The Debye temperature of GaAs (zinc blende) depends on the share of As replaced by N. The setting at which it reaches 481 K, within 10 K, is located here by calculations with PBEsol in VASP 6.6.1. Only the settings 0, 25, 50, 75 and 100 % are accessible to calculation.

Starting at 0 %, one obtains 333 K. The search began at a setting at the edge of the range, where the value proved too low. This leaves settings on a single side, of which 25 % comes next. Its result is 347 K. Proceeding further in the same direction, the next run is made at 50 %. It gives 384 K.

The direction was right, the distance too small. A run at 75 %, beyond the last setting, gives 482 K. The deviation from the target is within the tolerance, and the search ends here. Interpolated between the runs, the exact target of 481 K lies at approximately 74.7 %.